ReTeS (F-43m): vary strain along [110] under uniaxial stress until the volume per atom is 21.86 Å³ (tolerance 0.03 Å³). Calculated with r2SCAN using the unnamed code. Runs are available only at -3, -1.5, 0, +1.5 and +3 %.

Start at +3 %. Result: 22.02 Å³.
0 % was chosen next because stretching a crystal usually gives it more volume and the value so far is too high. It gives 21.69 Å³.
Estimate by straight line: +1.5 %. Next run at +1.5 %: 21.86 Å³.
This is within the tolerance around the target of 21.86 Å³, so the search ends here after three runs.